The task is to find, among 12 crystals of two elements, a crystal whose density is 7.73 g/cm³ within 0.40 g/cm³. I run BLYP in VASP for one candidate after another.

The following table gives the known mean atomic mass of every candidate.

```
candidate  structure  mean atomic mass (u)
CaH4           Pm-3m                   8.8
ZrS        rock salt                  61.6
CuF2       CdI2 type                  33.8
PdPt            R-3m                 150.8
TlF           I4/mmm                 111.7
CaCl2         rutile                  37.0
CsMg3           Pmm2                  51.5
CuAu            R-3m                 130.3
TiC        rock salt                  29.9
TiAs          P4/mmm                  61.4
ZrO2        fluorite                  41.1
ZrN        rock salt                  52.6
```

I choose the candidates using a trend from earlier results: among crystals of two elements, the density is mostly higher where the mean atomic mass is higher. I begin the search with TiC and obtain 4.73 g/cm³. I need a higher value, so I go to a crystal with a higher mean atomic mass. For ZrS, with 61.6 u, I get 5.41 g/cm³. Since the value is too low, I move to TlF, whose mean atomic mass is higher at 111.7 u. The result is 7.66 g/cm³. With this result I have found the crystal I was looking for.